We look for the pressure that gives Pb2SeS (R-3m) a band gap of 0.242 eV, within 0.010 eV. Each run is a revPBE calculation in FLEUR. These calculations start from structures that were already relaxed with PBEsol. Runs were possible at a fixed set of settings only. These were 0, 0.5, 1 and 2 GPa.

The first run is at 0 GPa. It gives 0.329 eV. The search began at an extreme setting. The result came out too high. Only settings on one side can bring it down, so 1 GPa is next. The new value is 0.264 eV.

The change helped but fell short. A run further along, at 2 GPa, gives 0.203 eV. No setting hits the target. 1 GPa and 2 GPa sit next to each other, and their results bracket 0.242 eV. Both miss by more than the tolerance allows. 1 GPa comes closest, at 0.264 eV. Drawing a straight line between them puts the target near 1.36 GPa.